**Tuning the band gap of NaF (rock salt) by varying the pressure**

Search over pressure for NaF (rock salt), target band gap 9.3 eV within 0.1 eV, using HSEsol in VASP 6.6.1. Geometries come from an earlier relaxation with r2SCAN. Runs are possible only at 0, 2, 4 and 8 GPa.

First run at 0 GPa: 8.6 eV. Since the first run already sat at an end of the range and came out too low, the search can only move the other way. 4 GPa gives 9.0 eV. A straight line through the last two runs reaches the target near 7.0 GPa. The nearest available setting is 8 GPa, which gives 9.3 eV. This lies within tolerance. No further runs are needed.